Using GPAW 26.7.0 with PBEsol, we search for the strain along [001] under uniaxial stress that gives HfO2 (P2_1/c) a band gap of 4.17 eV, accepting any result within 0.01 eV of this value. Only the settings -3, -2, -1 and 0 % are admissible in the runs, which means that the search proceeds over these values alone.

The search opens with a run at 0 %, which gives 3.95 eV.
The extreme setting used in the first run produced a value that was too low, which leaves only one side of the range open. The run with −1 % follows and gives 4.00 eV.
Moving on in the same direction, as the last step did not go far enough, we calculate at −2 % and obtain 4.08 eV.
Drawing a straight line through the two most recent results, we estimate that the target is reached near −3.1 %. We therefore run at −3 %, the closest available setting, and obtain 4.18 eV.
This lies within the tolerance around the target of 4.17 eV, so the search ends here after four runs.